I looked for the biaxial strain in the (001) plane at which the mean nearest-neighbour distance of YSc2InN4 (Pmm2) comes to 2.2678 Å, within 0.0020 Å, using PBEsol in Quantum ESPRESSO 7.5. Runs are possible only at -2, -1, 0, +1 and +2 %.

I started at 0 %, which gives 2.2568 Å. The value so far is too low. Since stretching a crystal usually moves its atoms apart, the next run was +2 %, which gave 2.2782 Å.

A straight line through the last two runs reaches the target at about +1.0 %. The nearest available setting is +1 %, which gives 2.2683 Å. This meets the target of 2.2678 Å within the tolerance, and the search stops after three runs.